The aim was to find, among 14 crystals of space group I4_1/amd, a crystal whose density equals 6.05 g/cm³ to within 0.40 g/cm³. Each candidate was calculated in turn using PBEsol in the unnamed plane-wave code.

The following table gives the known mean atomic mass of each candidate.

```
candidate,mean atomic mass (u)
Te,128
Mo2N,69
Rb,85
ZrSiO4,31
K,39
Pt,195
C,12
Ge,73
Tl,204
Zr,91
Cu,64
Ga,70
Sc,45
SnO2,50
```

In previous work on crystals of space group I4_1/amd, crystals with a higher mean atomic mass were found for the most part to have a higher density. This observation informed the order in which candidates were examined. The initial candidate was Sc, whose density came out at 3.17 g/cm³. To raise the value, a candidate with a higher mean atomic mass was selected. Ge, with 73 u, gave 6.57 g/cm³. Fitting a straight line to the last two results suggests a mean atomic mass of roughly 69 u. Mo2N, at 69 u, is the closest of the candidates left and gave 9.70 g/cm³. Contrary to the rule of thumb, the value for Mo2N lies further from the target, so the mean atomic mass is not all that matters. The search was continued. Since the value was too high, SnO2 was calculated next, its mean atomic mass of 50 u being lower. The result was 6.07 g/cm³. As the value lies within the tolerance, this is the crystal sought, found after four runs.